The task is to find, among 14 crystals that contain hafnium, one with a maximum zone-centre phonon frequency without LO shift of 366 cm⁻¹ within 20 cm⁻¹. Candidates are calculated one by one with PET-OMat-S in UPET.

The volume per atom of each candidate is known from earlier calculations and is listed below.

| candidate | volume per atom (Å³) |
|---|---|
| Hf3V2CN4 (R-3m) | 10.7 |
| HfCuN2 (I4_1/amd) | 11.6 |
| HfSiN (Cmmm) | 13.9 |
| HfPd6Si3Ge3 (P-6m2) | 16.2 |
| MgHfAg2Se4 (P-3m1) | 25.4 |
| Hf2TiTaSi4 (Pmmm) | 16.5 |
| Hf2CoNi2Si4 (Imm2) | 15.5 |
| HfPbH6 (R-3m) | 9.0 |
| Hf5NbN6 (C2/m) | 11.6 |
| HfTa2Mo3C6 (Pm) | 11.0 |
| HfTiCuBi3 (Pmm2) | 22.9 |
| HfWMo2N4 (P2/m) | 10.5 |
| ZrHfNb2O8 (Pmm2) | 11.2 |
| ZrHf2CN2 (P-3m1) | 12.1 |

Earlier results for crystals that contain hafnium show that those with a larger volume per atom mostly have a lower maximum zone-centre phonon frequency without LO shift. This guides the choice among the candidates.

The calculation for HfPbH6 comes first and yields 1091 cm⁻¹.

This is too high, so the next candidate has a larger volume per atom: MgHfAg2Se4, at 25.4 Å³. It gives 252 cm⁻¹.

A straight line through the last two results puts the target at a volume per atom of about 23.2 Å³. Of the crystals left, HfTiCuBi3 comes nearest (22.9 Å³) and gives 193 cm⁻¹.

The result for HfTiCuBi3 moved away from the target, against the rule of thumb, so the volume per atom is not all that counts. Since the value lies below the target, HfPd6Si3Ge3 is chosen next for its smaller volume per atom of 16.2 Å³. It yields 367 cm⁻¹.

The result lies within the tolerance, so this crystal is the one sought. The search took four runs.